# Search among crystals with the cubic perovskite structure for a set lattice parameter a

Goal: among 13 crystals with the cubic perovskite structure, find one with a lattice parameter a of 4.7174 Å (tolerance 0.0600 Å). Each candidate is calculated separately in UPET 0.3.1 at the PET-MAD-S 1.6 level. The mean atomic mass, already known, is listed for each candidate:

| candidate | mean atomic mass (u) |
|---|---|
| CsHgF3 | 78.1 |
| CaTiO3 | 27.2 |
| BaZrO3 | 55.3 |
| LiPbF3 | 54.2 |
| SrTiO3 | 36.7 |
| KTaS3 | 63.2 |
| CsSnF3 | 61.7 |
| KHgCl3 | 69.2 |
| KSnI3 | 107.7 |
| BaTiO3 | 46.6 |
| MgAgF3 | 37.8 |
| RbWO3 | 63.5 |
| CaLiF3 | 20.8 |

Earlier results for crystals with the cubic perovskite structure show that those with a higher mean atomic mass mostly have a larger lattice parameter a. This guides the choice.

1. Run 1 is BaTiO3. Result: 3.9936 Å.
2. The result lies below the target. The next candidate therefore has a higher mean atomic mass: KHgCl3, at 69.2 u, which gives 5.2670 Å.
3. On a linear estimate, the required mean atomic mass is about 59.4 u. The nearest remaining crystal, CsSnF3 with 61.7 u, gives 4.7275 Å.

That matches. Search done after three runs.